To find the thickness of a film with (10-10) faces at which InSb (wurtzite) attains an electron affinity of 4.23 eV, within 0.02 eV, we performed a series of LDA calculations with CP2K. Structural relaxation had been carried out separately with r2SCAN before the properties were computed. Since runs are possible only at 4, 8, 11.9 and 15.9 Å, the answer is restricted to these values.

Starting at 8 Å, we obtain 4.10 eV. With the value below the target and only one run available, we probed the dependence with a calculation at 4 Å, which gives 3.94 eV. As the last step went in the wrong direction, we turned to the other side and calculated at 11.9 Å, which gives 4.22 eV. The result is thus within the tolerance, and the search concluded after three runs in total.